The question here is at which pressure the band gap of H3C5 (P2_1/c) reaches 2.01 eV, to within 0.02 eV. We answer it with LDA calculations in GPAW. Before these calculations, the structures had been relaxed with another method, HSE06+D3. Only a fixed set of settings is available for the runs, namely 0, 2, 4 and 6 GPa.

Our first calculation is at 0 GPa. The result is 2.47 eV. With the starting setting at one extreme and its result too high, the remaining options all lay in one direction. Following that direction, 4 GPa was run next and gave 2.14 eV.

Assuming the result changes linearly through the last two runs, the target lies at about 5.6 GPa. Using the nearest possible setting, 6 GPa, we obtain 2.00 eV. This result meets the target within the tolerance, so we stopped the search at this point.